### Finding the biaxial strain in the (11-20) plane that gives CoRe6Mo (P-6m2) a chosen density

Using PBEsol in VASP, we search for the biaxial strain in the (11-20) plane at which the density of CoRe6Mo (P-6m2) comes to 18.446 g/cm³, allowing a deviation of 0.030 g/cm³. Our calculations admit no settings other than 0, +1, +2 and +3 %.

At 0 %, the starting point, the calculation yields 18.671 g/cm³.

The value so far is too high. Since stretching a crystal usually lowers its density, the next run moves to +1 %, which gives 18.458 g/cm³. The result is close enough to the target of 18.446 g/cm³, so no further run is needed.